Goal: find, among 14 crystals of space group Pnnm, one with a shear modulus of 69.55 GPa (±2.00 GPa). Each candidate is calculated in turn with PET-OMat-S in UPET 0.3.1. Here are the candidates with their mean nearest-neighbour distance, taken from earlier calculations:

```json
[
  {"candidate": "WP2O8", "mean nearest-neighbour distance (Å)": 1.57},
  {"candidate": "Pt2B", "mean nearest-neighbour distance (Å)": 2.16},
  {"candidate": "IrTe2", "mean nearest-neighbour distance (Å)": 2.69},
  {"candidate": "CuPtSn2", "mean nearest-neighbour distance (Å)": 2.66},
  {"candidate": "FeHSe2", "mean nearest-neighbour distance (Å)": 1.88},
  {"candidate": "CoNiAs2", "mean nearest-neighbour distance (Å)": 2.42},
  {"candidate": "NiAg3", "mean nearest-neighbour distance (Å)": 2.73},
  {"candidate": "CuAuSn2", "mean nearest-neighbour distance (Å)": 2.72},
  {"candidate": "Ag3Pt", "mean nearest-neighbour distance (Å)": 2.87},
  {"candidate": "Ag2B", "mean nearest-neighbour distance (Å)": 2.22},
  {"candidate": "Rh2B", "mean nearest-neighbour distance (Å)": 2.10},
  {"candidate": "MoP2O8", "mean nearest-neighbour distance (Å)": 1.57},
  {"candidate": "NiPb2", "mean nearest-neighbour distance (Å)": 2.62},
  {"candidate": "CuPtGe2", "mean nearest-neighbour distance (Å)": 2.54}
]
```

Going by past results for crystals of space group Pnnm, those with a larger mean nearest-neighbour distance mostly show a lower shear modulus, and the candidate is chosen accordingly.

First candidate CoNiAs2, result 55.59 GPa. As the value fell short of the target, Rh2B, whose mean nearest-neighbour distance is smaller at 2.10 Å, was calculated next and gave 63.16 GPa. A straight line through the last two results puts the target at a mean nearest-neighbour distance of about 1.83 Å. Closest among those left is FeHSe2 (1.88 Å), which gives 68.88 GPa. That is the one, so no further candidates need to be checked.